We search 16 crystals that contain indium for one whose mean nearest-neighbour distance equals 2.96 Å within 0.04 Å. Each candidate in turn gets a calculation with LDA in VASP. The following table shows the mean atomic mass, known in advance for every candidate.

```
candidate,mean atomic mass (u)
NbIn2SbO8 (P2),47.69
Lu3In2P5 (C2/m),90.94
LaInCu2 (Heusler),95.21
ScInO3 (R-3),41.55
InBi (zinc blende),161.90
InSe (rock salt),96.90
AlGaIn2S6 (P-6m2),51.87
InSn4 (Ccce),117.93
InNiCu (P3m1),79.02
AlGaIn2N4 (Cm),47.80
In4SeS5 (C2),69.86
ScInCu2 (Heusler),71.72
InAuTe2 (P-6m2),141.75
Ga7InAs8 (P3m1),75.14
GaIn2As3 (P3m1),87.35
InBSbP (P3m1),69.59
```

Earlier results for crystals that contain indium show that those with a higher mean atomic mass mostly have a larger mean nearest-neighbour distance, and this guides the choice of the next candidate.

The search starts with ScInCu2, whose mean nearest-neighbour distance comes out as 2.71 Å.

The value falls short, so the search moves to a higher mean atomic mass. InSe, at 96.90 u, returns 2.88 Å.

From a straight line through the last two results, the target corresponds to a mean atomic mass of about 108.75 u. Of the crystals left, InSn4 (117.93 u) fits best and returns 2.95 Å.

This crystal is therefore the one the search looks for.